We want the biaxial strain in the (0001) plane that brings the in-plane stress of Zn2CdHgS4 (P3m1) to -2.857 GPa. A deviation of up to 0.300 GPa is accepted. The runs use Stillinger-Weber, in LAMMPS. Only a fixed set of settings is allowed: -2, -1, +1 and +2 %.

At +2 %, the starting point, the value is 2.745 GPa.

The result so far is too high. Physics gives a guide here: more stretching needs more tensile stress. Following it, we choose -1 % and obtain -1.469 GPa.

On a straight line through the last two results, the target lies at about -2.0 %. At -2 %, the nearest available setting, we get -2.811 GPa.

The target is met, so the search finishes.